At which number of layers does the ionisation energy of BN (Fmm2) reach 5.935 eV, within 0.007 eV? This is answered with r2SCAN calculations in VASP 6.6.1. Structures: relaxed with rev-vdW-DF2 prior to these calculations. The available settings are limited to 1, 2, 3 and 4 layers.

Starting at 2 layers, the calculation gives 5.972 eV.

Above target, direction not yet known. A second run at 3 layers yields 5.930 eV. This is within tolerance. The search ends.